Calculations with PET-OMAD-S (UPET 0.3.1) are used to find the strain along [0001] under uniaxial stress that brings the density of Ga3InO6 (R3) to 6.651 g/cm³, within 0.006 g/cm³. Calculations are available only at the following settings: -1.2, 0, +1.2 and +2.4 %.

Starting at 0 %, the calculation returns 6.691 g/cm³.

The current value is too high. Since stretching a crystal usually lowers its density, the next run uses +2.4 % and gives 6.606 g/cm³.

A linear fit to the two most recent results places the target near +1.1 %. At +1.2 %, the nearest setting available, the result is 6.647 g/cm³.

This lies within the tolerance, and the search ends.